# Finding the strain along [11-20] under uniaxial stress that gives Ba2Zr2Ti3O12 (R-3) the minimum direct gap I want

To find the strain along [11-20] under uniaxial stress at which Ba2Zr2Ti3O12 (R-3) has a minimum direct gap of 2.88 eV (within 0.01 eV), I ran a series of PBEsol calculations with GPAW. Only 0, +1.5, +3 and +4.5 % are available as settings for the runs.

The first run, at 0 %, gives 2.99 eV. The first run used the setting at the very end of the range, and its result was too high, so the search continued with the settings on the only side left, beginning with +1.5 %. It gave 2.95 eV. Drawing a straight line through the two most recent points puts the target near +4.1 %, so the next run is at +4.5 %, the closest setting available, and it yields 2.89 eV. That falls within the tolerance, so no further runs are needed.